This search covers 13 films that contain aluminium. The target is a band gap of 0.95 eV, within 0.06 eV, and each candidate gets its own LDA run in VASP 6.6.1. Earlier calculations give the mean nearest-neighbour distance of each candidate. They are listed below.

| candidate | crystal structure | film | mean nearest-neighbour distance (Å) |
|---|---|---|---|
| GaAl3As4(010) | Cm | 8.0 Å | 2.4097 |
| InAlSb2(11-20) | R3m | 11.1 Å | 2.6808 |
| TaAl2Ni(100) | I-4m2 | 3.7 Å | 2.4944 |
| AlInSbP(11-20) | R3m | 8.4 Å | 2.4844 |
| Al2Ga2InAs5(11-20) | R3m | 8.1 Å | 2.4369 |
| NbAlO4(010) | Cmmm | 12.9 Å | 1.8917 |
| AlIr(11-20) | R-3m | 8.4 Å | 2.5410 |
| Ti2AlSi3(010) | – | 8 Å, Al at the surface | 2.4869 |
| Al2Ga2In2As5P(11-20) | – | 8 Å, P at the surface | 2.4261 |
| Al2In3AsP4(11-20) | R3m | 4.0 Å | 2.3758 |
| Al3CoAu(11-20) | P3m1 | 4.1 Å | 2.4317 |
| Zn3Al8Ga4Pt3(100) | – | 9 Å, Ga at the surface | 2.5072 |
| AlGa4As3P2(11-20) | R3m | 7.8 Å | 2.3653 |

For films that contain aluminium, those with a larger mean nearest-neighbour distance mostly have a smaller band gap. We use this to choose the next candidate.

1. The first candidate is InAlSb2(11-20). Its band gap comes out as 0.51 eV.
2. The value is below the target. We move to a smaller mean nearest-neighbour distance and try AlIr(11-20) (2.5410 Å), which gives 0.00 eV.
3. AlIr(11-20) goes the wrong way, against the rule of thumb. The mean nearest-neighbour distance alone does not decide the result. Since the result is too low, the next candidate has a smaller mean nearest-neighbour distance: AlGa4As3P2(11-20), at 2.3653 Å, giving 0.94 eV.

That matches 0.95 eV. The search ends after three runs.